**Adjusting the biaxial strain in the (001) plane to give Al6CoPtRu4 (P4/mmm) a chosen volume per atom**

For Al6CoPtRu4 (P4/mmm), the task is to find the biaxial strain in the (001) plane at which the volume per atom comes to 13.392 Å³, give or take 0.020 Å³. The runs were done with PET-OMat-S in UPET. Keep in mind that we can only run the calculations at -1, -0.5, 0, +0.5 and +1 %, so the answer has to be one of those settings.

The first run, at +1 %, gives 13.590 Å³. The current result is too high, and stretching a crystal usually gives it more volume. Putting those two together, the next setting to try was 0 %. It gave 13.432 Å³. This is closer, but still short of the target. So I went on to −0.5 %, which gives 13.356 Å³. Between −0.5 % and 0 % there is no setting left to try, and neither result is within the tolerance of the target. The target, 13.392 Å³, lies between them. The nearest result is that of −0.5 %, 13.356 Å³, and a linear interpolation puts the crossing at about −0.26 %.

Below are all the runs described above, listed in the order I made them.

| strain (%) | volume per atom (Å³) |
|---|---|
| 1 | 13.590 |
| 0 | 13.432 |
| −0.5 | 13.356 |